Searching crystals that contain oxygen for a chosen longitudinal speed of sound

We have 13 crystals that contain oxygen. We want one with a longitudinal speed of sound of 5.06 km/s, give or take 0.20 km/s. Each candidate is calculated separately with MACE-MPA-0 in MACE 0.3.16.

Earlier calculations give the volume per atom of each candidate. The table below lists these values.

| candidate | volume per atom (Å³) |
|---|---|
| ZnBe3O4 (I-42m) | 8.17 |
| AlInCu2O4 (P-3m1) | 12.27 |
| TiNbPb2O6 (P4mm) | 13.81 |
| Ba2ZrNbO6 (Fm-3m) | 14.86 |
| BaSrCuO3 (Pmmm) | 16.33 |
| Ca3ZnO4 (R-3m) | 13.03 |
| Zn5Cd2O7 (R3m) | 13.62 |
| Sc3AlO6 (R-3) | 11.11 |
| CsLiBi2O6 (R3) | 15.69 |
| Sc2FeBiO6 (R3) | 12.79 |
| K2TaNbO6 (Fm-3m) | 13.22 |
| HfWO4 (P4/mmm) | 10.81 |
| Ca2Mg2CdO5 (Immm) | 12.23 |

Earlier results for crystals that contain oxygen show a trend. Those with a larger volume per atom mostly have a lower longitudinal speed of sound. We use this to guide our choice.

1. The first candidate is AlInCu2O4. Its longitudinal speed of sound comes out as 5.76 km/s.
2. The target is lower than this. We move to a crystal with a larger volume per atom. That is K2TaNbO6, at 13.22 Å³. The result is 7.42 km/s.
3. Here the rule of thumb fails. K2TaNbO6 moved us away from the target. The volume per atom does not explain everything. We continue. To bring the value down, BaSrCuO3 is taken next, since its volume per atom is larger (16.33 Å³). The result is 5.12 km/s.

This crystal fits. The search is over.